The question for NiCu3Pt (R3m) is which biaxial strain in the (0001) plane gives a mean nearest-neighbour distance of 2.5420 Å within 0.0004 Å. Runs with PET-OMat-S in UPET settle it. The available runs cover 0, +1, +2 and +3 % and no other settings.

The first run, at +3 %, gives 2.5332 Å. Run one was made at the edge of the available settings. Its value was too low, which leaves settings on one side only. Setting +2 % comes next and gives 2.5365 Å. Drawing a straight line through the last two points gives about +0.3 %. The nearest setting we can use, 0 %, yields 2.5417 Å. With this, the target is met and the search is complete.